At what biaxial strain in the (0001) plane does the in-plane stress of MgZnSn2O6 (R3) come to 3.6 GPa, within 0.7 GPa? This is answered by calculations with PBEsol, carried out in Quantum ESPRESSO. The settings covered by the runs are -2, -1, +1 and +2 %. No other settings can be checked with this data.

Starting at -1 %, the calculation gives -3.6 GPa. So far the value is too low. It is known that more stretching needs more tensile stress. This points to +1 % as the next setting, and the run there gives 3.5 GPa. Since this falls within the tolerance, the search is complete.